The search covers 11 crystals that contain indium. The target is a bulk modulus of 139 GPa with a tolerance of 5 GPa, and each candidate is calculated singly with SevenNet-0+D3(BJ) in SevenNet.

For each candidate, earlier calculations provide the formation energy. They are summarised below.

| candidate | structure | formation energy (eV/atom) |
|---|---|---|
| GaInAs2 | R3m | -0.22 |
| Sc2GaInO6 | P-6m2 | -2.65 |
| CuInS2 | Ama2 | -0.52 |
| GaInCu2O4 | P-3m1 | -1.23 |
| ZnIn2Se4 | Ama2 | -0.57 |
| Ga2In2Se3S | P3m1 | -0.54 |
| GaInBi2O6 | P-6m2 | -1.51 |
| In2BiAs | P-4m2 | 0.00 |
| Ga3InS4 | P3m1 | -0.68 |
| Ga7InS8 | P3m1 | -0.70 |
| AlIn3O6 | R3 | -1.99 |

Earlier work on crystals that contain indium links the formation energy to the bulk modulus inversely. Where the formation energy is higher, the bulk modulus mostly falls. This guides the selection.

The first candidate is In2BiAs. Its bulk modulus comes out as 42 GPa. This result is too low. A crystal with a lower formation energy is taken next. This is GaInCu2O4, with a formation energy of -1.23 eV/atom, and it gives 140 GPa. It meets the target of 139 GPa within the tolerance. The search ends after two runs.